The task is to find which of 10 crystals of 5 elements has a formation energy of -2.62 eV/atom, within 0.09 eV/atom. The formation energy is calculated for one candidate at a time, with PBEsol in Quantum ESPRESSO. We begin from the volumes per atom obtained in earlier calculations, shown for each candidate in the table that follows.

| candidate | structure | volume per atom (Å³) |
|---|---|---|
| Al2Ga4SbAs4P | C2 | 23.212 |
| Rb2Ti2Cu2P3N | Fmm2 | 22.195 |
| ZrHfSiPbO8 | I-4m2 | 12.311 |
| AlInCu2W4O16 | C2 | 10.962 |
| CsRbRe2N4F4 | C2 | 17.718 |
| SrHfNbPbO6 | F-43m | 13.459 |
| Ca6Ti2ZnCoO12 | R32 | 11.719 |
| BaWMoPbO8 | I-4 | 15.609 |
| NaIn2CuTe2Se2 | C2 | 29.679 |
| SrCaTiMnO6 | Pmmm | 11.017 |

Within crystals of 5 elements, those with a larger volume per atom have in earlier results mostly shown a higher formation energy, so the volume per atom serves as a guide when choosing among the candidates.

1. We start with BaWMoPbO8 and obtain a formation energy of -2.27 eV/atom.
2. The result is too high, so we pick ZrHfSiPbO8, which has a smaller volume per atom of 12.311 Å³. Its calculation gives -2.59 eV/atom.

This crystal satisfies the target of -2.62 eV/atom, which ends the search.